For ZrTi4N5 (I4/m), I look for the strain along [100] under uniaxial stress at which the transverse strain comes to 0.51 %, within 0.05 %, using PBE in CP2K. I can run the calculations at -2.4, -1.2, +1.2 and +2.4 % and at no other settings.

The first run, at +2.4 %, gives −0.46 %. So far the value comes out too low. I choose +1.2 % next because a crystal that is stretched in one direction usually shrinks across it, and it gives −0.24 %. From the last two runs, a linear estimate gives about −2.9 %. The nearest available setting is −2.4 %, and there I get 0.51 %. This meets the target 0.51 % within the tolerance, so no further runs are needed.

I put all the runs described so far into the following table, in the order I made them.

```
strain (%)  transverse strain (%)
2.4                         −0.46
1.2                         −0.24
−2.4                         0.51
```